## A wanted formation energy among crystals that contain tungsten

Which of these 12 crystals that contain tungsten has a formation energy of -0.7072 eV/atom, within 0.0200 eV/atom? I calculate the formation energy one candidate at a time, with PBE+D3(BJ) in VASP 6.6.1. From previous calculations, the candidates have the following mean nearest-neighbour distances:

| candidate | mean nearest-neighbour distance (Å) |
|---|---|
| TaNbW2Se8 (P-6m2) | 2.5645 |
| WSnS4 (P-6m2) | 2.5003 |
| ZrWTe4 (P2_1/m) | 2.8096 |
| NbReW2Se8 (P3m1) | 2.5440 |
| Ta2W2Te3Se5 (P3m1) | 2.6336 |
| TiW2MoS8 (P3m1) | 2.4061 |
| NbW3Se8 (Imm2) | 2.5421 |
| W2TeS3 (Pmc2_1) | 2.4581 |
| WMo3Se2S6 (Pm) | 2.4202 |
| TaW2MoSe8 (P3m1) | 2.5484 |
| TaWS4 (Pmma) | 2.4226 |
| W2TeSe3 (Imm2) | 2.5672 |

Among crystals that contain tungsten, a larger mean nearest-neighbour distance has mostly gone with a higher formation energy in earlier results. This guides my choice.

W2TeSe3 comes first. It gives -0.4181 eV/atom.

Too high. Moving to a smaller mean nearest-neighbour distance, the next choice is WMo3Se2S6 (2.4202 Å), which yields -0.9050 eV/atom.

A linear estimate gives a mean nearest-neighbour distance of about 2.4799 Å. Among the remaining candidates, WSnS4 is closest with 2.5003 Å. It gives -0.4833 eV/atom.

The last two results, joined by a straight line, point to a mean nearest-neighbour distance of about 2.4578 Å. I pick W2TeS3, at 2.4581 Å, and get -0.7026 eV/atom.

That is the crystal sought. I needed four runs to find it.